The search varies the biaxial strain in the (0001) plane until the density of MgCdSiGeO6 (R3) matches 5.28 g/cm³ within 0.02 g/cm³, using PBEsol in VASP. Only the settings -3, -1.5, 0, +1.5 and +3 % are available for this search.

The initial setting is +1.5 %, and the result is 5.37 g/cm³.

The value so far is too high. Since stretching a crystal usually lowers its density, the search moves to +3 %, which gives 5.27 g/cm³. The value falls within the tolerance of the target, which ends the search.